Among 11 crystals that contain calcium, one with a formation energy of -2.292 eV/atom, within 0.100 eV/atom, is sought. Calculations use PBE in GPAW 26.7.0, one candidate per run.

The candidates and their volumes per atom, from earlier calculations:

```
candidate     structure  volume per atom (Å³)
CaCd2P2           P-3m1                  22.7
CaCd          CsCl type                  28.4
CaNbAsO6           P312                  12.9
CaMg4Hf           P-6m2                  24.6
CaV2O6            Fm-3m                  11.7
CaSi               Cmcm                  23.9
SrCa2MgSi2       P2_1/c                  27.5
CaLiAlF6           P312                  12.2
CaCuP          P6_3/mmc                  18.8
Ca2ZrTiO6          C2/m                  12.4
CaAl2       cubic Laves                  21.5
```

Earlier results for crystals that contain calcium mostly pair a larger volume per atom with a higher formation energy. The next candidate is chosen on that basis.

First run: CaCuP, giving -0.878 eV/atom.

CaV2O6 follows, chosen for its smaller volume per atom of 11.7 Å³. Result: -2.331 eV/atom.

That meets the target within the tolerance. This crystal is the one sought, and the search ends here.